At which strain along [001] under uniaxial stress does SrSn2PbO6 (I-42m) reach a band gap of 1.31 eV, within 0.01 eV? We answer that by running RPBE calculations in SIESTA. Before any of this, the crystal structures were relaxed using PBE. Keep in mind that the choices are -2, -1, 0, +1 and +2 %. We can't do a run at any other setting.

The first run, at 0 %, gives 1.28 eV.

That's too low, and from one run we can't tell which way to go, so we try +2 %. It gives 1.21 eV.

From a straight line through the last two runs, the target should be around -0.9 %. We run at -1 %, the nearest available setting, and get 1.31 eV.

This is close enough to 1.31 eV, within the tolerance, so the search is done after three runs.